The task is to find which of 12 crystals that contain indium has a density of 8.546 g/cm³, to within 0.100 g/cm³. The density is calculated for one candidate at a time with PET-MAD-S 1.6 in UPET 0.3.1. Each candidate's mean atomic mass is known in advance, as shown here.

\begin{tabular}{lr}
\hline
candidate & mean atomic mass (u) \\
\hline
Y2AlIn3N6 (Amm2) & 52.8 \\
K3NaAl2In2 (P-4m2) & 53.0 \\
In2Ru (P4/mmm) & 110.2 \\
Li2InPb (Heusler) & 84.0 \\
Ti3In (P6\_3/mmc) & 64.6 \\
AlGaIn2Sb4 (P-4m2) & 101.7 \\
LiInF4 (Cmmm) & 33.0 \\
Ga5InP6 (P3m1) & 54.1 \\
AlIn2Sb2P (I-4m2) & 88.5 \\
In3AsPN (Imm2) & 77.4 \\
Al5InN6 (P31m) & 27.8 \\
In2HgS4 (spinel) & 79.8 \\
\hline
\end{tabular}

Earlier results for crystals that contain indium show that those with a higher mean atomic mass mostly have a higher density. This guides the choice of candidates.

1. First candidate: LiInF4, giving a density of 4.533 g/cm³.
2. The value falls short of the target. We therefore moved to AlGaIn2Sb4, whose mean atomic mass is higher at 101.7 u, and obtained 5.271 g/cm³.
3. This is below the target, so a crystal with a higher mean atomic mass was chosen next: In2Ru, whose mean atomic mass is 110.2 u. It gives 8.595 g/cm³.

This crystal fits the target, and the search stops here.